For 13 sheets that contain molybdenum, the question is which one has an ionisation energy of 5.53 eV, give or take 0.05 eV. The ionisation energy of each candidate is calculated in turn with PBE+D3(BJ) in the unnamed code. For each candidate, the band gap is already known from earlier calculations:

| candidate | form | band gap (eV) |
|---|---|---|
| CdMoTeO6 | single layer | 3.30 |
| W4MoS10 | single layer | 1.85 |
| MoS2 | single layer | 1.78 |
| MoSeS | single layer | 1.58 |
| WMoSe4 | single layer | 1.52 |
| MoSe2 | 4 layers | 0.86 |
| WMoO4 | 5 layers | 0.84 |
| WMoSe2S2 | 5 layers | 0.86 |
| WMoS4 | single layer | 1.79 |
| W2MoS6 | single layer | 1.83 |
| Re2WMo2S10 | single layer | 0.30 |
| WMo2S6 | single layer | 1.71 |
| NbReMoS6 | single layer | 1.25 |

The choice of candidates follows a pattern seen in earlier results for sheets that contain molybdenum: a larger band gap mostly comes with a higher ionisation energy. The search begins with WMoSe4, which gives 5.17 eV. Since the value is below the target, a candidate with a larger band gap is chosen: W2MoS6, at 1.83 eV. Its result is 5.77 eV. A linear estimate from the last two results gives a band gap of about 1.71 eV. With 1.71 eV, WMo2S6 is the closest of the remaining crystals, and it yields 5.84 eV. Contrary to the rule of thumb, WMo2S6 took the value further from the target. Clearly band gap does not decide everything, and the search continues. With the result too high, MoSeS follows, having a smaller band gap of 1.58 eV. It gives 5.54 eV. This crystal is the one that was looked for, found after four runs.